# Tuning the lattice parameter c of ScBO3 (R-3c) by pressure

This search aimed to find the pressure that brings the lattice parameter c of ScBO3 (R-3c) to 15.394 Å, within 0.020 Å. All runs used PBE in VASP 6.6.1. Runs were only possible at 0, 1.5, 3 and 6 GPa.

A first run was made at 0 GPa and gave 15.470 Å. Because pressure usually shortens the lattice parameters and the last result was too high, the next setting followed directly: 1.5 GPa. Its run gave 15.388 Å. This was within the tolerance, so the search ended after two runs. Interpolated between the runs, exactly 15.394 Å would be reached at about 1.39 GPa.